Using SevenNet-l3i5 in SevenNet, I searched for the share of Sb replaced by As that brings the lattice parameter c of AlGa2InSb4 (Cm) to 7.5636 Å, within 0.0300 Å. The available settings are 0, 25, 50, 75 and 100 %. No runs are possible between or beyond these values.

The first run, at 50 %, gave 7.4344 Å. The result lies below the target, but one run says nothing about the direction, so I added a run at 0 %. That gave 7.7170 Å. A linear estimate from the last two runs points to about 27 %. I used 25 %, the closest available setting, and it gave 7.5608 Å. Since this lies within the tolerance, no further runs were needed. The search took three runs in total.